The goal is a density of 4.854 g/cm³, within 0.050 g/cm³, for MgZn2O3 (Cm). The setting to adjust is the share of Zn replaced by Cd, and each run uses r2SCAN in VASP. You may choose from 0, 25, 50, 75 and 100 %, and no other settings are possible.

The search begins at 75 %, which gives 5.423 g/cm³. Next, to find out which way to move from a value that is too high, we run at 50 %: 5.236 g/cm³. The last step went the right way but not far enough, so the next run is at 0 %. It gives 4.745 g/cm³. Since the results at 0 % and 50 % lie on either side of the target, 25 % is tried next and gives 4.997 g/cm³. The search ends without a match. The settings 0 % and 25 % are next to each other among those available, and 4.854 g/cm³ falls between their results, but neither result is within the tolerance. The nearest is 0 % at 4.745 g/cm³, and a linear interpolation puts the target at roughly 11 %.